Using PBE in VASP 6.6.1, the density is calculated for one candidate after another, in order to find which of 11 crystals that contain ruthenium reaches 12.9 g/cm³ within 0.2 g/cm³. The table below lists the mean atomic mass of each candidate, which is already known.

| candidate | structure | mean atomic mass (u) |
|---|---|---|
| Ru3B2 | P4/mmm | 64.97 |
| RuSi3 | Cmmm | 46.33 |
| Co5Ru | P-62m | 65.96 |
| YRu3Si | Pm-3m | 84.04 |
| Ru3Te | Cu3Au type | 107.70 |
| Ru4B | C2/m | 83.02 |
| Ti4RuC | P-3m1 | 50.76 |
| KRu4 | I4/m | 88.68 |
| RuSi | P2_13 | 64.58 |
| Li4Ru | Im-3m | 25.77 |
| IrRu2 | fluorite | 131.45 |

Since earlier results for crystals that contain ruthenium show that a higher mean atomic mass mostly accompanies a higher density, this relation serves as a guide in choosing among the candidates.

For RuSi, the first candidate, the calculation gives 8.1 g/cm³. The result lies below the target. The next choice is therefore Ru3Te, whose mean atomic mass of 107.70 u is higher. Its result is 11.6 g/cm³. The last two results suggest, by a linear estimate, a mean atomic mass of about 123.72 u. IrRu2 is closest among those left, at 131.45 u. It yields 12.9 g/cm³. This crystal therefore satisfies the condition, and the search ends after three runs.